Finding the biaxial strain in the (010) plane that gives VMn3O8 (Pmmm) a set volume per atom

We want the biaxial strain in the (010) plane at which the volume per atom of VMn3O8 (Pmmm) reaches 10.31 Å³, within 0.01 Å³. MACE-MPA-0 calculations in MACE 0.3.16 answer this. Our data set gives results at 0, +0.5, +1 and +1.5 % only.

At 0 % the calculation gives 10.06 Å³.
Physics points the way here: stretching a crystal usually gives it more volume. With the value too low, we pick +1 %. The result is 10.23 Å³.
Fit a straight line to the last two points. It predicts the target at about +1.47 %. At +1.5 %, the nearest setting, we obtain 10.31 Å³.
That is close enough to 10.31 Å³, and we stop here after three runs.